Using VASP 6.6.1 with PBEsol, we calculate the ionisation energy of 14 films with (11-20) faces one at a time, until one reaches 5.11 eV within 0.07 eV.

For reference, we list the mean nearest-neighbour distance of each candidate. These values come from earlier calculations.

\begin{tabular}{lrrr}
\hline
candidate & crystal structure & film & mean nearest-neighbour distance (Å) \\
\hline
Zn3Te2S(11-20) & P3m1 & 4.1 Å & 2.40 \\
InAlSb2(11-20) & R3m & 4.5 Å & 2.67 \\
AlInSbAs(11-20) & P3m1 & 13.0 Å & 2.55 \\
CdGeAsP(11-20) & R3m & 8.2 Å & 2.36 \\
AlSb(11-20) & wurtzite & 10.9 Å & 2.65 \\
ZnSiN2(11-20) & R3m & 4.6 Å & 1.74 \\
Mg2Zn5Cd3O10(11-20) & – & 8 Å, Mg at the surface & 1.96 \\
MgZnSe2(11-20) & P3m1 & 6.1 Å & 2.43 \\
NaYbS2(11-20) & R-3m & 5.8 Å & 2.63 \\
ScAlP2(11-20) & P3m1 & 4.0 Å & 2.35 \\
GaInSbAs(11-20) & P3m1 & 6.5 Å & 2.54 \\
Ca2SbBr(11-20) & P-6m2 & 7.9 Å & 2.98 \\
Al3In2SbAs4(11-20) & R3m & 4.2 Å & 2.47 \\
Ca4Sb2Se(11-20) & P-6m2 & 12.4 Å & 2.91 \\
\hline
\end{tabular}

To choose among the candidates, we use a trend seen in earlier results for films with (11-20) faces: those with a larger mean nearest-neighbour distance mostly show a lower ionisation energy. We begin with AlInSbAs(11-20), which gives 4.92 eV. We are below the target, and a crystal with a smaller mean nearest-neighbour distance comes next: MgZnSe2(11-20), at 2.43 Å. Its result is 5.97 eV. A linear estimate gives a mean nearest-neighbour distance of about 2.53 Å. Among the remaining candidates, GaInSbAs(11-20) comes closest at 2.54 Å. It gives 5.05 eV. That matches the target of 5.11 eV, so this is the crystal we wanted, and the search is complete after three runs.